### The volume per atom of crystals that contain scandium and the search for a target value

Among 12 crystals that contain scandium, one with a volume per atom of 26.43 Å³, within 0.60 Å³, is sought. Candidates are calculated one at a time with LDA in SIESTA.

The table gives the mean atomic mass, already known, for every candidate.

| candidate | structure | mean atomic mass (u) |
|---|---|---|
| YScO3 | R-3c | 36.37 |
| ScTaPb2O6 | P4/mmm | 73.63 |
| YSc2InN4 | C2/m | 43.71 |
| NaScZn4As4 | P2/m | 62.92 |
| ScAgO3 | P6_3cm | 40.16 |
| ScVGa2 | Pmmm | 58.84 |
| ScSbTeSe2 | P2/m | 90.45 |
| LiSc2Rh | Heusler | 49.94 |
| YSc4AlIn2N8 | C2/m | 39.84 |
| ScSbTe3 | P2/m | 109.90 |
| ScAlPd2 | Heusler | 71.19 |
| ScAg4 | I4/m | 95.29 |

The choice rests on earlier results for crystals that contain scandium, in which a higher mean atomic mass mostly comes with a larger volume per atom.

The search starts with LiSc2Rh, which gives 16.44 Å³. That is too low, so a crystal with a higher mean atomic mass comes next: ScSbTeSe2, with 90.45 u. It gives 26.55 Å³. This crystal is the one that was looked for, so the search ends here.